Among 15 crystals of space group R-3m, we looked for one with a density of 5.32 g/cm³, within 0.50 g/cm³. The density was calculated with revPBE in GPAW, candidate by candidate.

We already had the mean atomic mass of all candidates. Here it is.

```
candidate  mean atomic mass (u)
PtIr                      193.7
Ta8C5                     116.0
CuIr                      127.9
NaCoO2                     28.5
GaInN2                     53.1
Ti8C5                      34.1
YAlN2                      36.0
ScCuF4                     30.7
InCuO2                     52.6
Sb                        121.8
ScAuF4                     53.0
MgZnO2                     30.4
Pb2TeSe                   155.2
Sn2TeSe                   111.0
ScAlN2                     25.0
```

Earlier results for crystals of space group R-3m showed a pattern. Those with a higher mean atomic mass mostly had a higher density. This guided the choice. A first calculation on ScCuF4 gave a density of 3.99 g/cm³. The result was below the target. We chose InCuO2, whose mean atomic mass was higher at 52.6 u. It gave 6.00 g/cm³. Too high. The next candidate needed a lower mean atomic mass. YAlN2 had 36.0 u and gave 5.09 g/cm³. This crystal met the target of 5.32 g/cm³. The search ended.